# GaAlN2 (R3m): adjusting biaxial strain in the (0001) plane to reach a wanted maximum zone-centre phonon frequency without LO shift

The question is at which biaxial strain in the (0001) plane the maximum zone-centre phonon frequency without LO shift of GaAlN2 (R3m) reaches 708 cm⁻¹, to within 1 cm⁻¹. We answer it by calculation with LDA in CP2K. The calculations are limited to a fixed set of settings, namely 0, +1, +2 and +3 %, and no values in between are available.

At 0 %, the starting point, the result is 724 cm⁻¹. With the first run at one end of the range and its value too high, there is only one direction left to search. +2 % comes next and yields 710 cm⁻¹. That moved toward the target without reaching it. The next run is further on, at +3 %, and gives 704 cm⁻¹. So the search stops short. The results for +2 % and +3 %, which are adjacent settings, bracket the target of 708 cm⁻¹, but neither is close enough. Of the two, +2 % comes nearer, at 710 cm⁻¹. Drawing a straight line between them, the target would be reached at about +2.3 %.

The following table gathers the runs from the preceding steps, kept in their original order.

```
strain (%)  max. phonon at Γ, no LO shift (cm⁻¹)
0                                            724
2                                            710
3                                            704
```